Screening of single layers by effective hole mass

Which of 9 single layers has an effective hole mass of 0.183 mₑ, within 0.030 mₑ? The effective hole mass is calculated for one candidate at a time, with PBE+D3(BJ) in VASP. Listed below, for each candidate, is the minimum direct gap as obtained in earlier calculations.

| candidate | minimum direct gap (eV) |
|---|---|
| MgI2 | 4.08 |
| WMo3S8 | 1.79 |
| Tl2O | 0.96 |
| ScBiSb2Te6 | 1.17 |
| Hf4Se5S3 | 0.65 |
| Al2TeSe | 1.92 |
| YCl3 | 5.00 |
| ZrHf4Se10 | 1.20 |
| Ga2Te2ICl | 1.83 |

A trend known from earlier results for single layers was used: a larger minimum direct gap mostly goes with a larger effective hole mass.

For the first candidate, ScBiSb2Te6, a value of 0.921 mₑ is found. The last value lies above the target. Moving to a smaller minimum direct gap, Hf4Se5S3 (0.65 eV) is calculated, and 0.190 mₑ is obtained. The target of 0.183 mₑ is matched within the tolerance by this crystal, and the search was closed after two runs.